For ZrSi2 (Cmcm), we search for the thickness of a film with (001) faces that gives a density of states near the Fermi level of 0.32 states/eV per atom within 0.01 states/eV per atom, calculating each setting with PBEsol in VASP. Keep in mind that calculations are available only at 5.5, 7.3, 9.1 and 11 Å, so the answer has to be one of these settings.

The calculation at 11 Å comes out at 0.29 states/eV per atom. A value that is too low at an extreme setting leaves only one direction open. Accordingly, 7.3 Å was examined next, and it gave 0.39 states/eV per atom. With the target bracketed by 7.3 Å and 11 Å, we choose 9.1 Å between them and get 0.32 states/eV per atom. The target is met within the tolerance, and the search is complete.